**Which of the crystals of space group Cmmm that contain germanium comes closest to the wanted maximum zone-centre phonon frequency without LO shift**

The search concerns 10 crystals of space group Cmmm that contain germanium. The aim is to find one with a maximum zone-centre phonon frequency without LO shift of 302.6 cm⁻¹ ± 20.0 cm⁻¹, calculating the candidates one at a time with MACE-MPA-0 in MACE.

Values of the bulk modulus from earlier calculations are given below for all candidates.

| candidate | bulk modulus (GPa) |
|---|---|
| TiGeO4 | 188.6 |
| NbGeO4 | 189.8 |
| HfGeO4 | 194.7 |
| Hf2GeSnO8 | 188.1 |
| CaMgHfGe2 | 78.5 |
| ZrGeO4 | 196.3 |
| GeTeO4 | 163.7 |
| CeNi4Ge | 150.6 |
| SiGeO4 | 245.8 |
| Ge2Sn3O10 | 186.3 |

For crystals of space group Cmmm that contain germanium, earlier results indicate that the maximum zone-centre phonon frequency without LO shift is mostly higher where the bulk modulus is higher. This serves as a guide.

Starting with Hf2GeSnO8, the result is 749.5 cm⁻¹. Since the value is too high, the search moves to a lower bulk modulus. CaMgHfGe2, with 78.5 GPa, gives 237.7 cm⁻¹. The result falls short of the target. The next candidate should have a higher bulk modulus, and CeNi4Ge, at 150.6 GPa, is chosen. It yields 298.1 cm⁻¹. This is the crystal sought. The search ends after three runs.